## Selecting from crystals that contain nitrogen by Debye temperature

Among 16 crystals that contain nitrogen, which one has a Debye temperature of 725.32 K, within 10.00 K? To answer this, we calculate the Debye temperature with PET-MAD-S 1.6 in UPET 0.3.1, one candidate after another.

Each candidate is listed with its mean atomic mass, which is known beforehand.

| candidate | structure | mean atomic mass (u) |
|---|---|---|
| Zr2Ti2CN3 | R-3m | 41.5 |
| Al2W4CN | P-3m1 | 101.9 |
| Ga3In2As3N2 | C2 | 69.2 |
| ZrTaNb4N6 | Cm | 60.7 |
| Sc3In2N5 | I4/mmm | 43.5 |
| ZrWMo2N4 | P2/m | 65.4 |
| HfMo2N3 | C2/m | 68.7 |
| Zr3Si3N8 | R-3m | 33.6 |
| ZrHf5N6 | P-62m | 89.0 |
| Si2CN | R-3m | 20.5 |
| ZrHfNb2N4 | P-6m2 | 63.9 |
| Hf3Ti2NbN6 | Amm2 | 67.3 |
| Nb3Ga3N8 | Pm | 42.9 |
| Hf2NbMoN4 | P-6m2 | 75.2 |
| Nb5CN4 | R-3m | 53.3 |
| NbMo2N3 | P6_322 | 54.5 |

Among crystals that contain nitrogen, a higher mean atomic mass mostly goes with a lower Debye temperature. We use this to guide the search.

The search starts with Al2W4CN, which gives 405.93 K.

Too low. We move to a lower mean atomic mass and select ZrTaNb4N6, with 60.7 u. There the value is 700.57 K.

On a linear estimate, the target corresponds to a mean atomic mass of about 57.2 u. The nearest remaining candidate is NbMo2N3, with a mean atomic mass of 54.5 u. It yields 658.34 K.

Against expectation, NbMo2N3 moved away from the target. The mean atomic mass is a useful guide, but not a complete one. We proceed. As the value falls short of the target, the next candidate is chosen with a lower mean atomic mass. This is Sc3In2N5 (43.5 u), which yields 664.35 K.

This is too low. The next candidate should have a lower mean atomic mass. We take Zr3Si3N8, with a mean atomic mass of 33.6 u. It gives 722.56 K.

This crystal meets the requirement, and the search ends.